Among 8 crystals of space group Pm-3, we look for a formation energy of -0.27 eV/atom within 0.01 eV/atom, running PBE calculations in SIESTA 5.4.2 for one candidate at a time. Earlier calculations give the volume per atom for each candidate, as the table lists.

```
candidate,volume per atom (Å³)
Cr6AlSi,11.83
Ta6SnSb,18.86
Nb6BiSb,19.22
Mn6AlSi,11.35
Nb6GaGe,17.44
Ta6AlSi,17.24
Ta6AuSb,18.36
AlMo6Si,15.11
```

Earlier results for crystals of space group Pm-3 show that those with a larger volume per atom mostly have a higher formation energy, and this guides the choice.

We start with Ta6AlSi, which gives -0.18 eV/atom. The result is too high, so we move to a crystal with a smaller volume per atom: AlMo6Si, with 15.11 Å³. It gives -0.27 eV/atom. This crystal is the one the search looks for, so it ends here.